**The density of Co2NiSi6 (Immm) as a function of pressure**

Calculations with PBE, done in VASP, are used to find the pressure at which the density of Co2NiSi6 (Immm) comes to 5.306 g/cm³, within a tolerance of 0.020 g/cm³. For reference, the available settings are 0, 5, 10, 15 and 20 GPa, and no others.

The search starts at 0 GPa, with a result of 4.929 g/cm³. The current value is too low. From physics, pressure raises the density, so the search steps to 10 GPa. This gives 5.189 g/cm³. A linear estimate based on the two most recent runs points to about 14.5 GPa. Running at the nearest setting, 15 GPa, gives 5.304 g/cm³. The result meets the target within the tolerance, which ends the search after three runs.